The aim is the share of Te replaced by Se that brings the transverse speed of sound of MgGa2Te4 (I-4) to 1.94 km/s within 0.01 km/s. The calculations use PBEsol in the unnamed code. Calculations are available only at 0, 25, 50, 75 and 100 %.

The calculation at 50 %, the starting point, gives 1.88 km/s.

This is below the target, and a single run does not show which way to move, so a second run is made at 75 %. It gives 1.94 km/s.

The target of 1.94 km/s is thus met within the tolerance, and the search stops here.